**Searching crystals that contain selenium for a given mean nearest-neighbour distance**

Exercise: which of 9 crystals that contain selenium has a mean nearest-neighbour distance of 2.6122 Å, within 0.0200 Å? The mean nearest-neighbour distance is calculated with PBE in VASP, one candidate at a time.

The table below lists the mean atomic mass of each candidate, known in advance.

| candidate | structure | mean atomic mass (u) |
|---|---|---|
| ZnCd3Se2S2 | Pmm2 | 78 |
| Pb4TeSe2S | R3m | 143 |
| RbHgSe | Cmcm | 122 |
| Cd5TeSeS3 | Imm2 | 86 |
| Cu2Se | antifluorite | 69 |
| Pb3TeSe2 | C2/m | 151 |
| GeSnSe2 | Cm | 87 |
| Mg4Te3Se | P-43m | 70 |
| Cu4SeS | Amm2 | 61 |

Earlier results for crystals that contain selenium show that a higher mean atomic mass mostly goes with a larger mean nearest-neighbour distance. This guides the choice.

1. Calculating Cu2Se first yields a mean nearest-neighbour distance of 2.5288 Å.
2. Since the value is too low, ZnCd3Se2S2 follows, its mean atomic mass being higher at 78 u. It yields 2.5117 Å.
3. ZnCd3Se2S2 goes the wrong way, contrary to the rule of thumb. So mean atomic mass is not the whole story. We go on. To bring the value up, we choose a higher mean atomic mass. Cd5TeSeS3 has 86 u and gives 2.6228 Å.

This crystal meets the tolerance and ends the search.